Search over pressure for a target lattice parameter c in Pb6SeS5 (C2/m)

This report covers a search for the pressure that gives Pb6SeS5 (C2/m) a lattice parameter c of 8.3106 Å within 0.0090 Å, based on PBEsol calculations in VASP. The available settings are limited to 0, 1, 2 and 4 GPa, and no runs are possible in between.

At 0 GPa, the first calculation yields 8.3969 Å. The result so far is too high, and pressure usually shortens the lattice parameters. On that basis the search continues with 1 GPa, which returns 8.3513 Å. A straight line through the two latest points meets the target near 1.9 GPa, so 2 GPa is chosen. Result: 8.3087 Å. This is within tolerance of the target, and the search ends.